We searched for the biaxial strain in the (11-20) plane at which the volume per atom of Ti2CrCN2 (P-3m1) equals 9.10 Å³ to within 0.01 Å³. All runs used PBEsol as implemented in VASP 6.6.1. Only the settings -2.25, -1.5, -0.75 and 0 % can be computed.

At −1.5 %, the first calculation gave 9.01 Å³. So far the result is too low. It is known that stretching a crystal usually gives it more volume. The search therefore moves to 0 %. There the value is 9.20 Å³.

From the last two runs, a linear estimate puts the target at about −0.79 %. The run at the nearest setting, −0.75 %, yielded 9.10 Å³. This meets the tolerance. In total, the search required three runs.

The table below lists all runs described above in the order in which they were performed.

```
strain (%)  volume per atom (Å³)
−1.5                        9.01
0                           9.20
−0.75                       9.10
```